At which biaxial strain in the (110) plane does the mean nearest-neighbour distance of BeTe (zinc blende) reach 2.414 Å, within 0.002 Å? Calculations with GFN1-xTB in tblite answer this. Runs are possible at 0, +1.2, +2.4 and +3.6 % and at no other setting.

Starting at 0 %, we obtain 2.405 Å.

It is known that stretching a crystal usually moves its atoms apart. Since the value so far is too low, this points the search toward +1.2 %, and that setting gives 2.415 Å.

Since this value lies within the tolerance, no further run is needed.

Interpolated between the runs, the value would equal 2.414 Å at about +1.08 %.